The question is at which strain along [0001] under uniaxial stress the minimum direct gap of Se (P3_121) reaches 0.36 eV, within 0.01 eV. I approached it with PBE+D3(BJ) calculations in ABINIT 10.8.3. It should be said that the calculations are restricted to 0, +0.5, +1 and +1.5 %.

At 0 %, the calculation gives 0.46 eV. With the first run at the end of the available range giving a value that is too high, all remaining settings lie on one side of it. Of these, +1 % is tried next and gives 0.36 eV. This lies within the tolerance, so the search ends here.